# Selecting one of the films that contain nickel by its surface energy

Which of the 10 films that contain nickel has a surface energy within 0.050 J/m² of 1.837 J/m²? I calculated the candidates in turn with PW91, using SIESTA.

Listed here is the mean nearest-neighbour distance of each candidate, as obtained in earlier calculations.

```
candidate       crystal structure    film  mean nearest-neighbour distance (Å)
Ni3Mo(100)                   Pmmn   4.2 Å                                 2.42
NiW(101)                   P4/mmm  10.8 Å                                 2.61
NiCu2(001)                 I4/mmm  21.1 Å                                 2.50
Co2NiIr(110)                 Pmmm   6.3 Å                                 2.49
NiSi(001)                   P2_13   6.7 Å                                 2.33
ZrNi(001)                    Cmcm   4.1 Å                                 2.49
Li2NiAuO4(100)              I-4m2   6.5 Å                                 2.00
Ni2CuIr(110)                 Pmmm   8.4 Å                                 2.54
Al3Ni2(0001)                P-3m1  14.7 Å                                 2.45
NiIrGe2(010)               P2_1/m   3.6 Å                                 2.39
```

The choice of the next candidate is guided by earlier results for films that contain nickel, in which a larger mean nearest-neighbour distance mostly coincided with a higher surface energy. For the first candidate, NiIrGe2(010), the surface energy comes out as 1.226 J/m². That is too low, so the next candidate should have a larger mean nearest-neighbour distance: NiCu2(001), at 2.50 Å. It gave 1.840 J/m². The result agrees with 1.837 J/m², which identifies this crystal as the one sought.